From a set of 12 crystals of space group Amm2 that contain molybdenum, a crystal with a Debye temperature of 433.2 K, within 10.0 K, is to be found by successive PET-OMat-S calculations with UPET.

The candidates are listed below together with their known mean atomic masses.

| candidate | mean atomic mass (u) |
|---|---|
| TiMoSi3Ge | 50.1 |
| TaReMoP3 | 92.7 |
| IrMoO5 | 52.6 |
| ZrHf2MoO8 | 56.0 |
| Al3NiPtMo | 71.8 |
| Ta3Nb4W2Mo | 137.8 |
| Cu5RhMo2 | 76.6 |
| Ta2WMoC4 | 86.2 |
| Ta2WMoN4 | 87.2 |
| Zr2TiMoN2 | 59.0 |
| VMoSi3Ge | 50.6 |
| WMoSi3Ge | 72.8 |

In previous results for crystals of space group Amm2 that contain molybdenum, the mean atomic mass and the Debye temperature tend to move in opposite directions, so a higher mean atomic mass is taken to indicate a lower Debye temperature when candidates are selected.

Ta2WMoC4 is calculated first and gives 563.3 K.

Since this result is too high, a crystal with a higher mean atomic mass is selected next: TaReMoP3, with 92.7 u, which gives 457.5 K.

The result lies above the target, and the next candidate is therefore Ta3Nb4W2Mo, whose mean atomic mass is higher at 137.8 u. A value of 244.0 K is obtained.

The wanted crystal could not be located among the candidates examined. It is inferred from the results and the governing rule that its mean atomic mass lies between 92.7 u and 137.8 u, a range in which no untried candidate is found. Across the three runs performed, the closest value, 457.5 K, was computed for TaReMoP3.